The share of Ta replaced by Hf is sought at which the density of states near the Fermi level of TaC (rock salt) comes to 0.22 states/eV per atom, to within 0.01 states/eV per atom. Runs use PBE with VASP. The answer is limited to the computed settings, which are 0, 33.3, 66.7 and 100 %.

A first calculation at 100 % yields 0.15 states/eV per atom. A value below the target at the end of the range leaves only one direction open. The run with 33.3 % comes next and gives 0.28 states/eV per atom. A straight line through the last two runs reaches the target at about 64 %. The nearest available setting, 66.7 %, gives 0.22 states/eV per atom. With this run the target of 0.22 states/eV per atom is reached within the tolerance, after three runs in all.